### The net spin moment per atom of crystals of space group P3m1 and the search for a wanted value

We seek, among 10 crystals of space group P3m1, a crystal with a net spin moment per atom of 1.13 μB to within 0.05 μB. Each candidate is calculated in turn with PBE, using SIESTA 5.4.2. The crystal structures used here had been relaxed beforehand with PBEsol.

For each of the candidates, the density of states near the Fermi level has been determined in previous calculations. The values are as follows.

| candidate | DOS within 0.2 eV of the Fermi level (states/eV per atom) |
|---|---|
| AlCoAu | 0.735 |
| Fe2Co5Pt3 | 1.107 |
| VSi4C5 | 0.188 |
| Co5CuPt2 | 0.864 |
| Al3CoIr4 | 0.620 |
| Fe3CoNi2 | 0.813 |
| Mn3Co5 | 1.366 |
| TiVCN | 0.761 |
| AlCoCu | 0.833 |
| CoNiCu | 1.037 |

Previous calculations on crystals of space group P3m1 indicate that the net spin moment per atom is mostly larger where the density of states near the Fermi level is higher. This relation, limited to crystals of space group P3m1, is used to choose the next candidate. We begin with Fe2Co5Pt3, for which the calculation gives 1.45 μB. This is too high, so a crystal with a lower density of states near the Fermi level comes next: Co5CuPt2, whose density of states near the Fermi level is 0.864 states/eV per atom. It gives 1.12 μB. This meets the target 1.13 μB within the tolerance, and the search among the crystals concludes after two runs.